## Adjustment of strain along [100] under uniaxial stress to reach a prescribed volume per atom for Lu2Si2O7 (C2/m)

For Lu2Si2O7 (C2/m), the strain along [100] under uniaxial stress giving a volume per atom of 12.662 Å³ within 0.009 Å³ is located with PBEsol calculations in VASP 6.6.1. Calculations can be carried out only at -2.4, -1.2, 0, +1.2 and +2.4 %.

A first run is made at +1.2 %, giving 12.608 Å³.

It is known that stretching a crystal usually gives it more volume. With the current value too low, +2.4 % was therefore chosen next, and 12.657 Å³ was obtained. Since the target is reached within the tolerance, the search is complete.